### Screening crystals of space group P2/m that contain selenium for a given density

Using VASP with r2SCAN, the density is calculated for candidates from 13 crystals of space group P2/m that contain selenium, one at a time, until one reaches 6.376 g/cm³ within 0.100 g/cm³. Each candidate's mean atomic mass is known beforehand and is given in the table below.

| candidate | mean atomic mass (u) |
|---|---|
| Cd3TeSe2 | 103.80 |
| GeSnSb4Se8 | 93.58 |
| Pb2TeSe | 155.24 |
| Pb6Te5Se | 163.35 |
| Ca2Mg4Se3S3 | 42.54 |
| HfPtTe2Se2 | 131.12 |
| ZrHfTe2Se2 | 113.81 |
| Sn3Pb5Se8 | 126.49 |
| Sn3TeSe2 | 106.95 |
| Sn4Te2SeS | 105.13 |
| Sn8SeS7 | 78.32 |
| GaInTeSe | 97.78 |
| HfMoTe2Se2 | 114.60 |

Earlier results for crystals of space group P2/m that contain selenium show that those with a higher mean atomic mass mostly have a higher density, and this guides the choice of candidates.

Sn8SeS7 is taken first, and its density is 5.243 g/cm³. The result lies below the target. The next choice, Sn3TeSe2, has a higher mean atomic mass of 106.95 u and gives 6.132 g/cm³. A straight line through the two most recent results gives an estimated mean atomic mass of 114.81 u for the target. HfMoTe2Se2, whose mean atomic mass of 114.60 u is the nearest available, gives 7.244 g/cm³. With the value above the target, a candidate with a lower mean atomic mass is needed, and ZrHfTe2Se2 (113.81 u) gives 6.327 g/cm³. This crystal is therefore the one being looked for.